Selection among crystals that contain strontium by formation energy

Candidates: 15 crystals that contain strontium. The formation energy of each is calculated in turn with r2SCAN in VASP until one reaches -0.747 eV/atom within 0.100 eV/atom. Candidate volumes per atom from earlier calculations are tabulated below.

```
candidate             volume per atom (Å³)
Sr2HfSnO6 (Fm-3m)                     13.6
Sr2Si (antifluorite)                  37.0
Sr3Sc3In2C2 (P-4m2)                   24.7
Sr2CuWO6 (Fm-3m)                      12.5
SrTi2PbO6 (P4mm)                      12.2
BaSrO4 (P4/mmm)                       15.4
Cs2Sr2BrCl5 (I4/mmm)                  37.4
SrSn2Sb2 (P-3m1)                      34.0
SrO (P6_3/mmc)                        20.4
SrCaNb2O6 (P4/mmm)                    13.0
SrFe2As2 (I4/mmm)                     18.0
Ba2SrCaAg4Bi4 (C2/m)                  30.9
NaSrIn3P4 (P-43m)                     27.7
Sr2HfPbO6 (Pmm2)                      14.5
SrYFe2O5 (P4/mmm)                     12.3
```

Among crystals that contain strontium, volume per atom and formation energy mostly rise together in earlier results: a larger volume per atom goes with a higher formation energy. The search uses this.

Sr2Si is calculated first. Its formation energy is -0.458 eV/atom. To bring the value down, a crystal with a smaller volume per atom is taken: Ba2SrCaAg4Bi4, at 30.9 Å³. Its result is -0.736 eV/atom. The target of -0.747 eV/atom is met by this crystal, and the search stops here.